Which of 14 crystals that contain oxygen has a band gap of 3.7 eV, within 0.1 eV? To find out, the band gap is calculated with r2SCAN+D3(BJ)-ATM in the unnamed code for one candidate at a time. We begin from the formation energy of the candidates, taken from earlier calculations and given in the table that follows.

<table>
<tr><th>candidate</th><th>structure</th><th>formation energy (eV/atom)</th></tr>
<tr><td>Mg3ZnSn2O8</td><td>R-3m</td><td>-2.2982</td></tr>
<tr><td>ScNbO4</td><td>P-4m2</td><td>-3.2584</td></tr>
<tr><td>LaLuSc2O6</td><td>R3</td><td>-3.8449</td></tr>
<tr><td>BaZrO3</td><td>I4/mcm</td><td>-3.6416</td></tr>
<tr><td>Ba3Ti2SnO9</td><td>Cmmm</td><td>-3.1383</td></tr>
<tr><td>LaTiO3</td><td>Pnma</td><td>-3.5581</td></tr>
<tr><td>SrCa4O5</td><td>C2/m</td><td>-3.2138</td></tr>
<tr><td>GaI3O9</td><td>P6_3</td><td>-0.7385</td></tr>
<tr><td>YTaO4</td><td>C2/c</td><td>-3.5930</td></tr>
<tr><td>LaLuAl2O6</td><td>R32</td><td>-3.6033</td></tr>
<tr><td>SrTiO3</td><td>I4/mcm</td><td>-3.5027</td></tr>
<tr><td>ZrO2</td><td>Pca2_1</td><td>-3.7643</td></tr>
<tr><td>KLaHf2O6</td><td>P4/mmm</td><td>-3.5796</td></tr>
<tr><td>YNbO4</td><td>C2/c</td><td>-3.4942</td></tr>
</table>

We know from earlier results that, within crystals that contain oxygen, a higher formation energy usually comes with a smaller band gap, and we let this guide the choice. The search opens with Ba3Ti2SnO9, which gives 2.7 eV. We are below the target, so a crystal with a lower formation energy comes next. For BaZrO3, with -3.6416 eV/atom, the value is 3.8 eV. This is close enough to the target of 3.7 eV, so this is the crystal we set out to find.